Which biaxial strain in the (100) plane gives GaIn2Se2S (Cm) a density of 4.896 g/cm³, within 0.008 g/cm³? This is determined with PBE+D3(BJ) in VASP. Calculations can be run at 0, +0.8, +1.6 and +2.4 % only.

A first run at 0 % yields 5.051 g/cm³. So far the result is too high, and because stretching a crystal usually lowers its density, the search moves to +1.6 %: 4.944 g/cm³.

A straight line through the last two runs reaches the target at about +2.32 %. The nearest available setting, +2.4 %, gives 4.892 g/cm³. With 4.892 g/cm³, the run at +2.4 % meets the target after three runs.